**Which biaxial strain in the (100) plane gives HfSnS4 (P2/m) the wanted maximum zone-centre phonon frequency without LO shift**

At what biaxial strain in the (100) plane does the maximum zone-centre phonon frequency without LO shift of HfSnS4 (P2/m) reach 314.5 cm⁻¹, within 2.0 cm⁻¹? Calculations with SevenNet-l3i5+D3(BJ) in SevenNet 0.13.0 answer this. Only -1.5, 0, +1.5 and +3 % can be used as settings.

The search starts at 0 %. The result there is 326.5 cm⁻¹. Too high. A single run cannot show the direction, so −1.5 % is tried next. It gives 333.9 cm⁻¹. A linear estimate from the last two runs puts the target near +2.4 %. The run is made at +3 %, the closest available setting. The result is 311.2 cm⁻¹. Since the target falls between the values at 0 % and +3 %, the next setting is +1.5 %. It gives 318.8 cm⁻¹. +1.5 % and +3 % are neighbouring settings. The target of 314.5 cm⁻¹ lies between their results. Neither result is within the tolerance. The closer one is +3 %, with 311.2 cm⁻¹. A straight line between the two results reaches 314.5 cm⁻¹ at about +2.3 %.